Question: which pressure gives BaZrSeO2 (P4/mmm) a volume per atom of 18.18 Å³, within 0.08 Å³? It is answered by runs with r2SCAN in the unnamed code. At settings other than 0, 2.5, 5 and 10 GPa, no runs are possible.

To begin, 0 GPa is tried, giving 19.71 Å³.
Next step: 5 GPa, chosen because the value is too high and pressure lowers the volume per atom. This run gives 18.86 Å³.
Drawing a straight line through the last two results puts the target at about 9.0 GPa, so 10 GPa is run next and gives 18.18 Å³.
This is within the tolerance, so the search ends here.